The task is to find the strain along [0001] under uniaxial stress that brings the band gap of GaCuO2 (R-3m) to 0.760 eV within 0.010 eV. I use PBEsol in ABINIT for each run. The settings available to me are 0, +1.2, +2.4 and +3.6 %, and nothing in between.

The first run, at 0 %, gives 0.923 eV. Starting from the extreme setting gave a value that is too high, so I move inward to +1.2 %. The result is 0.842 eV.

I draw a straight line through the last two results. It meets the target near +2.4 %, so I run at +2.4 %, the closest setting, and get 0.760 eV. The result lies within the tolerance, and I end the search.